In this example we wanted to know at which pressure the mean nearest-neighbour distance of GaSb (zinc blende) reached 2.570 Å, within 0.003 Å. We answered this with LDA calculations in CP2K 2026.2. We restricted ourselves to 0, 1, 2, 3 and 4 GPa, because no calculations could be carried out at any other setting.

The first run, at 0 GPa, gave 2.622 Å. At this point the value was too high. We knew that pressure usually brings the atoms closer together, so we chose 1 GPa as the next setting, on the side that this pointed to. It gave 2.608 Å. A straight line through the last two runs reached the target at about 3.7 GPa. The nearest setting available was 4 GPa, which gave 2.569 Å. That was close enough, and the search ended here.